Among 14 crystals of space group Pmmn, we look for a volume per atom of 22.0 Å³, to within 0.5 Å³, running MACE-MPA-0 in MACE 0.3.16 for one candidate after another.

Listed below: the known mean atomic mass of all candidates.

\begin{tabular}{lr}
\hline
candidate & mean atomic mass (u) \\
\hline
ScGaN2 & 35.7 \\
MgPbS2 & 73.9 \\
Cd2SeS & 84.0 \\
CaZnO2 & 34.4 \\
Hg2SeS & 128.1 \\
PtIr & 193.7 \\
Ni4SiGe & 55.9 \\
YAlN2 & 36.0 \\
ScAlN2 & 25.0 \\
AlInSe2 & 74.9 \\
Ni3Mo & 68.0 \\
Cu3Sb & 78.1 \\
TiSiGe2O8 & 29.1 \\
Zn2SeS & 60.4 \\
\hline
\end{tabular}

Earlier results for crystals of space group Pmmn show that those with a higher mean atomic mass mostly have a larger volume per atom. This guides the choice.

1. The first candidate is YAlN2, and its volume per atom comes out as 11.8 Å³.
2. Since the result falls short of the target, Hg2SeS follows, with a higher mean atomic mass of 128.1 u, and yields 23.3 Å³.
3. With the value too high, Cu3Sb is tried next for its lower mean atomic mass of 78.1 u. Result: 15.0 Å³.
4. Too low. Turning to a higher mean atomic mass, the next candidate is Cd2SeS (84.0 u), which gives 22.3 Å³.

This crystal is the one sought, matching 22.0 Å³. The search ends after four runs.